Which of these 12 crystals of four elements has an effective electron mass of 0.138 mₑ, within 0.020 mₑ? We find out by running TASK in VASP 6.6.1 on one candidate at a time. We don't relax the structures in these runs. That step uses r2SCAN, a different method, and happens first. The table below collects the band gap of each candidate, as earlier calculations give it.

```
candidate     structure  band gap (eV)
Zn3Cd3Se2S4        P3m1           2.73
ZnAlSbS             R3m           0.99
AlGa3Sb2As2        Cmm2           0.88
MgPb2Se2S          P3m1           1.32
ZnCdHgTe3          Imm2           1.14
GaPbBO4            Pnma           4.78
Cu2B2SeS3            C2           2.17
AlGa5As2P4         P3m1           1.12
Al2InBiP2            Cm           1.48
BaHfAl2O6        P4/mmm           3.14
Al2GaSbAs2         P3m1           0.76
ZnSiSbAs     I2_12_12_1           1.19
```

Here the band gap helps us. For crystals of four elements, earlier results show that a larger band gap mostly means a larger effective electron mass, so we pick candidates accordingly. We begin with MgPb2Se2S and get 0.297 mₑ. Too high. We move to a smaller band gap and take Al2GaSbAs2, whose band gap is 0.76 eV. It gives 0.104 mₑ. A straight line through the last two results aims at a band gap near 0.86 eV. So we run AlGa3Sb2As2, whose band gap of 0.88 eV is the closest left, and get 0.150 mₑ. Here we find it: this is the crystal we are after.